This search looks for the pressure at which the band gap of Mg2SeS (P3m1) equals 2.751 eV, to within 0.020 eV. All runs are done with PBE in Quantum ESPRESSO. The search is limited to the settings 0, 2, 4 and 6 GPa, since runs are possible there and nowhere else.

At 2 GPa, the first value is 2.911 eV. The result is too high, but a single run does not show the direction. The next run, at 0 GPa, gives 2.748 eV. That meets the target within the tolerance, so the search finishes with two runs. By interpolation, the setting for exactly 2.751 eV is about 0.04 GPa.